Calculations with PET-OMat-S in UPET are used to search 11 crystals of space group P4/mmm that contain sulfur. The target is a maximum zone-centre phonon frequency without LO shift of 247.5 cm⁻¹, with a tolerance of 10.0 cm⁻¹. One candidate is calculated at a time. The bulk modulus of each candidate is known from earlier calculations. The values are listed below.

```
candidate	bulk modulus (GPa)
PrMnSO2	120.1
GePb3S4	54.5
LaVSO2	124.5
KLaSn2S6	52.6
LaCrSO2	129.0
Hg3SnTe2S2	47.7
Hg4TeSe2S	47.6
GeSnS2	51.5
NaVSO2	116.6
HgSnTeS	44.6
KGdIr2S6	96.9
```

For crystals of space group P4/mmm that contain sulfur, earlier results indicate that the bulk modulus and the maximum zone-centre phonon frequency without LO shift tend to rise together. This informs which candidate to try. A first calculation, for KGdIr2S6, gives a maximum zone-centre phonon frequency without LO shift of 509.2 cm⁻¹. This is too high. The next candidate should have a lower bulk modulus. We take HgSnTeS, with a bulk modulus of 44.6 GPa. It gives 161.2 cm⁻¹. The last two results define a straight line. It reaches the target at a bulk modulus of about 57.6 GPa. Among those left, GePb3S4 is closest, at 54.5 GPa, and gives 251.6 cm⁻¹. With this result the target is met. The search ends here.